The band gap of SnO (Pmn2_1) as a function of number of layers: locating the target

We want the number of layers at which the band gap of SnO (Pmn2_1) comes to 2.51 eV, give or take 0.05 eV, and we are finding it with PBE+D3(BJ) in CP2K. The available settings are 1, 2, 3 and 4 layers, and nothing in between can be run.

At 4 layers, the starting point, the result is 1.52 eV. A value that is too low from the very end of the range narrows things down to one side. Our next run therefore used 2 layers, and it returned 1.94 eV.

Right direction, not far enough yet. Going on to 1 layer, we get 2.50 eV. With that inside the tolerance, we can stop. The search used three runs altogether.